Here we search 11 crystals of space group P-6m2 for one whose shear modulus comes to 32.24 GPa within 1.00 GPa. Calculations with MACE-MPA-0+D3(BJ) in MACE are run for one candidate at a time.

The table below lists the mean nearest-neighbour distance for each candidate, taken from earlier calculations.

```
candidate  mean nearest-neighbour distance (Å)
WMoS4                                    2.409
Ga2SeS                                   2.404
In2SeS                                   2.597
MgSc2SnO6                                2.007
Lu2GaBiO6                                2.101
B2PN                                     1.654
Y4As2S3                                  2.733
Al2SeS                                   2.381
Y2GaInS6                                 2.514
ScAlIn2O6                                2.007
WMoSe4                                   2.537
```

Our choice was guided by earlier results for crystals of space group P-6m2, which show that those with a larger mean nearest-neighbour distance mostly have a lower shear modulus.

Our first choice is Al2SeS, with a calculated shear modulus of 22.54 GPa. Since we are below the target, we look for a smaller mean nearest-neighbour distance. For MgSc2SnO6 it is 2.007 Å, and the result is 32.30 GPa. This crystal is therefore the one we set out to find, with 32.24 GPa as the target, and no further candidates needed checking.